Finding the biaxial strain in the (001) plane at which BaZr2PbO6 (Pmm2) reaches a target volume per atom

The goal is a volume per atom of 13.984 Å³ for BaZr2PbO6 (Pmm2), within 0.050 Å³, by adjusting the biaxial strain in the (001) plane. The runs below were done with LDA in Quantum ESPRESSO. Of all the settings one might want, only -3, -1.5, 0, +1.5 and +3 % can actually be computed.

I started at 0 %, which gives 14.188 Å³. The value so far is too high. Since stretching a crystal usually gives it more volume, the next setting to try is −3 %, which gives 13.800 Å³. Fitting a straight line to the last two runs gives roughly −1.6 %. Taking the nearest available setting, −1.5 %, the result is 13.953 Å³. That counts as a match for the target, and the search is finished after three runs.